# Matching a target substitution energy among aluminium-doped crystals

Which of 13 aluminium-doped crystals has a substitution energy of 1.8 eV, within 0.2 eV? The substitution energy is calculated with HSE06 in the unnamed code, one candidate at a time.

Earlier calculations already give the change in volume per atom of each candidate:

| candidate | crystal structure | defect | change in volume (%) |
|---|---|---|---|
| WSi2 | P6_222 | Al-doped, cell of 27 atoms | 0.600 |
| ZrB2 | P6/mmm | Al-doped, cell of 24 atoms | 4.638 |
| Cd2SnO4 | Pbam | Al-doped, cell of 28 atoms | −2.595 |
| CaRu4Sn6 | I-42m | Al-doped, cell of 33 atoms | −0.818 |
| Mg2Ga3Ru | R-3m | Al-doped, cell of 24 atoms | −0.029 |
| YB6 | Pm-3m | Al-doped, cell of 28 atoms | 6.806 |
| Ti5Si3 | P6_3/mcm | Al-doped, cell of 48 atoms | 0.544 |
| Ni2Si3 | P6_3/mmc | Al-doped, cell of 30 atoms | 2.365 |
| CaAu2Ge2 | I4/mmm | Al-doped, cell of 25 atoms | −0.099 |
| In4CdP4S | R3m | Al-doped, cell of 40 atoms | −1.181 |
| TaSn2 | I4/mcm | Al-doped, cell of 24 atoms | 0.472 |
| PtSn2 | fluorite | Al-doped, cell of 24 atoms | −1.946 |
| YSi2 | I4_1/amd | Al-doped, cell of 30 atoms | 0.682 |

Previous results for aluminium-doped crystals point to a simple pattern. Where the change in volume per atom is larger, the substitution energy is mostly higher as well, and the search follows that. First up is Al-doped CaRu4Sn6, which gives 0.4 eV. The result is below the target. Moving to a larger change in volume per atom, we try Al-doped Ni2Si3 (2.365 %), which gives 1.8 eV. This crystal meets the target, so the search is done.